A search was made for the share of Te replaced by Se at which the longitudinal speed of sound of Li3TlTe3 (Pm-3m) equals 3.089 km/s to within 0.040 km/s, using PET-MAD-S 1.6 as implemented in UPET. Calculations are available only at 0, 33.3, 66.7 and 100 %, so the search is confined to these settings.

The value obtained at 66.7 %, the starting point, is 3.541 km/s.

To learn how the value responds, a second run at 0 % follows the first, too high, result. It gives 3.062 km/s.

This lies within the tolerance, and the search ended there.

An interpolation between the calculated points places an exact value of 3.089 km/s near 3.8 %.